We seek the thickness of a film with (100) faces that brings the ionisation energy of LiMnAsO4 (I-4) to 5.873 eV. The tolerance is 0.004 eV. Calculations use PBE in SIESTA. Calculations are available only at 5, 7.5, 10 and 12.4 Å.

Run one uses 10 Å and gives 5.880 eV.
This exceeds the target. A single run gives no direction. At 5 Å, the result is 4.929 eV.
The results at 5 Å and 10 Å lie on either side of the target. A run at 7.5 Å gives 5.871 eV.
This is within the tolerance of the target, so the search stops.